We looked for a crystal with a substitution energy of 0.86 eV, within 0.10 eV, among 15 point defects in crystals that contain gallium. Each candidate was calculated in turn with PBEsol in the unnamed code.

Values of the change in volume per atom, known for each candidate from earlier work, are given in the table below.

```
candidate	crystal structure	defect	change in volume (%)
Sc2AlGaO6	R3	Zn-doped, cell of 40 atoms	0.4
MnGa2Se4	I-4	Cr-doped, cell of 35 atoms	0.3
Ga3InCu4O8	P2/m	Sn-doped, cell of 32 atoms	3.9
AlGa10InAs2P10	P1	Si-doped, cell of 24 atoms	0.6
Y2ScGaN4	R3m	Cd-doped, cell of 32 atoms	1.9
AlGaIn2SbAs3	Pm	Hg-doped, cell of 32 atoms	0.7
Ga6P5N	Cm	Zn-doped, cell of 36 atoms	-0.3
Nb2GaC	P6_3/mmc	Ge-doped, cell of 32 atoms	-0.1
Al2GaCo3	P4/mmm	Pb-doped, cell of 24 atoms	3.8
Al3GaP2N2	P3m1	In-doped, cell of 32 atoms	1.8
Sc3Ga2InN6	Cm	Zn-doped, cell of 24 atoms	0.5
GaInN2	Cm	Si-doped, cell of 36 atoms	-0.5
Ga6Sb5As	Cm	Al-doped, cell of 36 atoms	0.1
Al4Ga4As3P5	Cm	Sn-doped, cell of 32 atoms	2.3
GaIn3As4	R3m	P-doped, cell of 32 atoms	-0.7
```

Earlier results for point defects in crystals that contain gallium had shown that those with a larger change in volume per atom mostly had a higher substitution energy, and this guided the choice.

Starting with Si-doped AlGa10InAs2P10, the calculation gave 1.19 eV. The value lay above the target. The next candidate therefore had a smaller change in volume per atom: Al-doped Ga6Sb5As, with 0.1 %, which gave 0.01 eV. A straight line through the two most recent results met the target at a change in volume per atom of about 0.5 %. Since Zn-doped Sc3Ga2InN6 came nearest with 0.5 %, it was taken next and gave 1.74 eV. By a linear estimate through the last two results, the target lay at a change in volume per atom of about 0.3 %. Of those not yet calculated, Cr-doped MnGa2Se4, at 0.3 %, came closest. It gave 0.87 eV. This result met the target of 0.86 eV within the tolerance, so the crystal sought had been identified after four runs.